The strain along [001] under uniaxial stress is sought at which the transverse strain of IrO2 (rutile) comes to -1.06 %, to within 0.10 %. Runs use SevenNet-0 with SevenNet. Calculations are available only at -3, -1.5, +1.5 and +3 %.

The search begins at +1.5 % with a result of -0.76 %.

The value so far is too high. Since a crystal that is stretched in one direction usually shrinks across it, the next run uses +3 %, which gives -1.49 %.

No available setting meets the target. The neighbouring settings +1.5 % and +3 % bracket -1.06 %, yet both results fall outside the tolerance. Setting +1.5 % comes closest with -0.76 %, and linear interpolation places the target near +2.1 %.